Which of 10 crystals of three elements has a density of 9.54 g/cm³, within 0.20 g/cm³? We calculate the density for one candidate at a time, with PET-OMat-S+D3(BJ) in UPET. For guidance we use the mean atomic mass, which is known for all candidates:

```
candidate,structure,mean atomic mass (u)
MgSe2O5,C2/c,33
Ca3SbN,Pm-3m,51
Al5Ga3Sb8,Cm,82
GaAlSb2,R3m,85
Y2Al3N5,R-3m,33
Ga6SeS5,Cm,55
LaTaO4,R-3m,64
Ga2TeSe,Cm,87
W4Te3Se5,Pm,126
Cd2AsBr,P3m1,95
```

We can use a trend from earlier results: in crystals of three elements, a higher mean atomic mass usually comes with a higher density.

Candidate one is Cd2AsBr, and its density is 5.07 g/cm³. The result is below the target, so we move to a higher mean atomic mass. The crystal W4Te3Se5, at 126 u, gives 9.57 g/cm³. So this is the crystal we wanted, found after two runs.